### ZrHfTi2O8 (Cmm2): finding the strain along [100] under uniaxial stress that gives the wanted transverse strain

We want the transverse strain of ZrHfTi2O8 (Cmm2) to be 0.14 %, give or take 0.01 %. The setting we change is the strain along [100] under uniaxial stress. Each run is a PBEsol calculation in the unnamed plane-wave code. The calculations can be done at -1, -0.5, +0.5 and +1 %. No other settings are available.

First run: at −0.5 %, we get 0.07 %. With the value too low, we look to what we know: a crystal that is stretched in one direction usually shrinks across it. This points to −1 %, which gives 0.14 %. That falls within the tolerance. We are done after two runs.